Target: Young's modulus of 56.15 GPa, tolerance 2.00 GPa, among 10 crystals that contain copper. Young's modulus is computed per candidate, using PET-MAD-S 1.6+D3(BJ) in UPET 0.3.1.

Volume per atom of the candidates, from earlier calculations:

```
candidate	volume per atom (Å³)
GaCu2BSe4 (I-4)	19.0
ZnBeGaCuS4 (I-4)	17.4
Ga2CuAgSe4 (I-4)	22.9
ZnCu2SiSeS3 (Cm)	18.3
GaCuSe2 (I-42d)	21.5
BeCu2SiSeS3 (Cm)	17.0
Cd2Cu3AgGe2Te8 (C2)	29.0
Ga2CuAgTe3Se (Pc)	27.2
GaCd2CuS4 (I-42m)	21.5
CuAg3Br4 (P-43m)	27.6
```

The choice follows a trend seen before in crystals that contain copper. A larger volume per atom there mostly means a lower Young's modulus.

Run 1, GaCd2CuS4: 59.34 GPa.

The result is above target, so Ga2CuAgSe4, with a larger volume per atom of 22.9 Å³, is next. It gives 56.63 GPa.

Target met. This crystal ends the search after two runs.